We calculate the density of 12 crystals of four elements with PET-MAD-S 1.6 in UPET, one candidate at a time, until one comes within 0.2 g/cm³ of 7.5 g/cm³.

For every candidate the mean atomic mass is known in advance, as shown here.

| candidate | structure | mean atomic mass (u) |
|---|---|---|
| Na2Mg2CS | P4mm | 23.11 |
| TiSnPb2S6 | Amm2 | 77.33 |
| SrCaCd4Sb4 | P-3m1 | 106.44 |
| Na4Au2SbAs | Amm2 | 85.32 |
| CoIrSiGe | P2_1 | 87.97 |
| Zr10AlGaSb6 | P-31m | 96.64 |
| KNaAgI3 | Pmm2 | 91.78 |
| Na2YAuCl6 | Fm-3m | 54.46 |
| Ca2WMoO8 | I-4 | 40.66 |
| K2Mg2SbP | P3m1 | 46.59 |
| YSc2In3N6 | P3m1 | 50.61 |
| TiNbAl5W | P4/mmm | 57.44 |

For crystals of four elements, earlier calculations suggest that mean atomic mass and density tend to rise together. The choice of the next candidate follows this trend.

1. First up is K2Mg2SbP. The calculation gives a density of 2.2 g/cm³.
2. We need to go up, so we try Zr10AlGaSb6, whose mean atomic mass of 96.64 u is higher. The calculation gives 7.5 g/cm³.

This crystal meets the target within the tolerance. The search took two runs in total.